# The effective electron mass of crystals that contain germanium: a search for a target value

The task is to find, among 11 crystals that contain germanium, a crystal with an effective electron mass of 0.306 mₑ, give or take 0.040 mₑ. Calculations with rev-vdW-DF2, carried out in Quantum ESPRESSO 7.5, are made for one candidate after another.

The minimum direct gap of every candidate is already known from earlier calculations, as the following table shows.

| candidate | minimum direct gap (eV) |
|---|---|
| Ge4SeS3 (Imm2) | 0.8 |
| Ge3SnCl8 (P-6m2) | 2.2 |
| GeSnO2 (Cmc2_1) | 2.1 |
| GePbO2 (Pc) | 2.4 |
| GePbS2 (Pmc2_1) | 1.3 |
| Ge2Bi2Se5 (P-3m1) | 0.3 |
| GeSnO2 (Pmc2_1) | 1.7 |
| GeSnO2 (Aem2) | 2.2 |
| Ge4SnTe2S3 (R3m) | 0.5 |
| Ge5Sn3TeSe7 (Pm) | 0.6 |
| Ge3SnO6 (R3) | 3.2 |

The choice of candidates is guided by what earlier results show for crystals that contain germanium, namely that those with a larger minimum direct gap mostly have a larger effective electron mass.

For the first candidate, GeSnO2 (Aem2), the effective electron mass is found to be 0.433 mₑ.

That result is too high, so a crystal with a smaller minimum direct gap comes next: GeSnO2 (Cmc2_1), whose minimum direct gap is 2.1 eV. It gives 0.453 mₑ.

GeSnO2 (Cmc2_1) brings the value further from the target, contrary to the guide. The minimum direct gap is therefore not all that counts, and the search continues. Since the value lies above the target, we turn to a crystal with a smaller minimum direct gap, namely GeSnO2 (Pmc2_1) with 1.7 eV, and obtain 0.396 mₑ.

If the last two results are joined by a straight line, the target falls at a minimum direct gap of about 1.1 eV. The nearest candidate still available is GePbS2, at 1.3 eV, with a result of 0.318 mₑ.

With that, the search is over, since this crystal matches the target within the tolerance after four runs.